We search 13 crystals of four elements for an effective electron mass of 0.359 mₑ within 0.040 mₑ, running LAK in VASP 6.6.1 for one candidate after another. The geometries used here were relaxed with r2SCAN in a separate step.

The table lists the minimum direct gap of each candidate, taken from earlier calculations.

```
candidate          minimum direct gap (eV)
K4AgAuBi2 (C2/m)                     1.306
KHf2BiS6 (P4/mmm)                    0.822
MgSc2HfO6 (Imm2)                     3.720
AlGaSb4N6 (Cm)                       1.566
Sr2TaInO6 (I4/m)                     5.106
Sc2TaNbO8 (P2)                       4.304
Ba3ZrTi2O9 (Cmm2)                    3.013
YScAl2O6 (P2_1/c)                    4.052
AlGaSbAs (Cm)                        0.535
K2AuSbCl6 (Fm-3m)                    1.846
Al2InBP4 (Cm)                        1.031
AlAgSeS (R3m)                        0.390
In4GeP2Te (I-42m)                    0.669
```

For crystals of four elements, earlier results link a larger minimum direct gap to a larger effective electron mass in most cases. This trend guides which candidate is tried next. The search begins with AlGaSb4N6, whose effective electron mass is 1.008 mₑ. Above the target, so the search turns to a smaller minimum direct gap. AlAgSeS, at 0.390 eV, yields 0.180 mₑ. From a linear estimate, the target lies at a minimum direct gap of about 0.644 eV. Among the candidates left, In4GeP2Te is closest with 0.669 eV, giving 0.064 mₑ. This runs against the rule of thumb. The result for In4GeP2Te lies further from the target, so the minimum direct gap does not tell the whole story. Since the value is too low, we choose Al2InBP4, whose minimum direct gap is larger at 1.031 eV. The result is 0.377 mₑ. This crystal matches the target of 0.359 mₑ, and the search ends after four runs.